The aim is to find which of 12 films that contain magnesium has a minimum direct gap of 3.0 eV, to within 0.1 eV. The minimum direct gap is calculated for one candidate at a time with PBE in VASP 6.6.1.

Earlier calculations give the following values of mean nearest-neighbour distance for the candidates.

```
candidate           crystal structure                    film  mean nearest-neighbour distance (Å)
MgSe(110)                   rock salt                   3.9 Å                               2.5179
Mg2ZnSnO4(001)                      –  9 Å, Sn at the surface                               2.1149
MgCdO2(110)                    P4/mmm                   4.6 Å                               2.1625
MgCd3Te2Se2(11-20)               P3m1                   6.8 Å                               2.6708
MgO(11-20)                   P6_3/mmc                   3.5 Å                               1.9704
Mg2CdO3(010)                     Immm                   4.5 Å                               2.1687
MgZnO2(11-20)                   P-6m2                   8.8 Å                               1.9898
MgZn3SeS3(11-20)                  R3m                   3.9 Å                               2.2996
MgZn4Te4Se(100)                  Imm2                   8.7 Å                               2.5959
MgTa2O6(100)                 P4_2/mnm                   9.5 Å                               1.9324
MgZn2CdTe4(010)                    Cm                   9.0 Å                               2.6790
MgPb2Te2Se(110)                  I4mm                   6.3 Å                               2.8537
```

Among films that contain magnesium, a larger mean nearest-neighbour distance has mostly gone with a smaller minimum direct gap in earlier results. This trend is used to choose which candidate to try. First to be calculated is MgZn2CdTe4(010), with a minimum direct gap of 1.8 eV. The result lies below the target. The next choice, MgZnO2(11-20), has a smaller mean nearest-neighbour distance of 1.9898 Å and gives 2.2 eV. The value falls short of the target, so the next candidate should have a smaller mean nearest-neighbour distance. MgTa2O6(100), at 1.9324 Å, gives 3.2 eV. A straight line through the two most recent results gives an estimated mean nearest-neighbour distance of 1.9439 Å for the target. MgO(11-20), whose mean nearest-neighbour distance of 1.9704 Å is the nearest available, gives 3.0 eV. This meets the target of 3.0 eV to within tolerance, and the search among the crystals ends.